The question is which of 11 crystals with the spinel structure reaches an elastic constant C11 of 116.6 GPa, within 2.0 GPa. We answer it by calculating one candidate after the other with PET-OMAD-S in UPET.

Below is the volume per atom of each candidate, taken from earlier calculations.

```
candidate  volume per atom (Å³)
Li2MoO4                    10.6
Y2MgSe4                    27.4
ZnAl2Se4                   21.0
HgAl2Se4                   22.7
Y2ZnSe4                    26.1
Sc2ZnS4                    20.1
Rb2MoO4                    19.3
CaY2Se4                    29.7
Zr2CuSe4                   22.4
MgSc2S4                    21.1
Lu2ZnS4                    21.8
```

Earlier results for crystals with the spinel structure show that those with a larger volume per atom mostly have a lower elastic constant C11. We use this to guide the choice.

We begin with Y2MgSe4, for which the calculation gives 68.5 GPa. Too low, then, and so the next candidate should have a smaller volume per atom. We take Sc2ZnS4 (20.1 Å³) and find 115.6 GPa. This is the crystal we were looking for, and the search ends here after two runs.